### Setting the volume per atom of BaMnSb2 (I4/mmm) through the biaxial strain in the (001) plane

Calculations with PBEsol in VASP are used to find the biaxial strain in the (001) plane that brings the volume per atom of BaMnSb2 (I4/mmm) to 29.031 Å³, within 0.040 Å³. Calculations are available only at the following settings: 0, +1, +2 and +3 %.

At 0 %, the first run yields 28.750 Å³. It is known that stretching a crystal usually gives it more volume. As the value is too low, the search moves to +2 % and obtains 29.336 Å³.

Drawing a straight line through the last two results puts the target near +1.0 %. At +1 %, the nearest setting, the value is 29.041 Å³. The result meets the target of 29.031 Å³ within the tolerance, so no further run is needed. The search took three runs.